## The pressure at which InS (I4/mmm) reaches a given lattice parameter c

Target: a lattice parameter c of 11.089 Å for InS (I4/mmm), within 0.004 Å. Variable: pressure. Method: PBEsol in VASP 6.6.1. The set of possible settings is fixed. It consists of 0, 0.5, 1 and 1.5 GPa.

The first run is at 0.5 GPa. It gives 11.116 Å. Because pressure usually shortens the lattice parameters and the current value is too high, the next setting to try is 1 GPa. This yields 11.091 Å. That meets the tolerance, and the search stops after two runs.